### Biaxial strain in the (0001) plane as a means of adjusting the density of LiBiO3 (R-3c)

We searched for the biaxial strain in the (0001) plane at which the density of LiBiO3 (R-3c) equals 7.037 g/cm³ to within 0.010 g/cm³. All runs used SevenNet-l3i5 as implemented in SevenNet. No setting other than -3, -2, -1 and 0 % is accessible to the calculations.

We started at 0 % and obtained 6.970 g/cm³. So far the result is too low. It is known that stretching a crystal usually lowers its density. The search therefore moves to -1 %. There the value is 7.039 g/cm³. This lies within the tolerance of the target value. No further runs are needed.